The biaxial strain in the (001) plane at which Ti7IrSi8 (Pm) reaches a given in-plane stress

This part of the data set asks at which biaxial strain in the (001) plane the in-plane stress of Ti7IrSi8 (Pm) reaches 1.17 GPa, within 0.30 GPa. The answer comes from calculations with PBEsol in VASP 6.6.1. The data set contains runs for -1, -0.5, +0.5 and +1 %, and for no other settings.

A first run is made at -0.5 %. It gives -1.36 GPa.

We know that more stretching needs more tensile stress. With the value so far too low, the next run is placed at +1 %. It gives 2.67 GPa.

Drawing a straight line through the last two results puts the target near +0.44 %. The closest setting that can be used is +0.5 %, and it gives 1.36 GPa.

The result is within the tolerance, so the search stops here.